The search here runs through 9 crystals that contain indium, looking for a Young's modulus of 148.98 GPa within 5.00 GPa. Each candidate is calculated in turn with MACE-MPA-0, using MACE. Each candidate's formation energy has been calculated before, and the values are listed below.

| candidate | structure | formation energy (eV/atom) |
|---|---|---|
| GaInSbN | P3m1 | 0.07 |
| GaIn3SbAs3 | Pmm2 | -0.21 |
| YScIn2O6 | P-3m1 | -2.62 |
| Al8In2Sb4AsP5 | Cm | -0.33 |
| In3Au | Immm | -0.07 |
| ScIn6BN8 | P-42m | -0.17 |
| InAgSnO4 | Pmc2_1 | -1.28 |
| Sc3InO | Pm-3m | -1.54 |
| AlInBiAs | P3m1 | -0.05 |

For crystals that contain indium, earlier calculations suggest that the Young's modulus is mostly lower when the formation energy is higher. The choice of candidates follows that trend.

1. To begin, GaInSbN is calculated. Its Young's modulus is 53.54 GPa.
2. To bring the value up, a crystal with a lower formation energy is chosen: Sc3InO, at -1.54 eV/atom. It gives 149.44 GPa.

This is the crystal the search was looking for, found after two runs.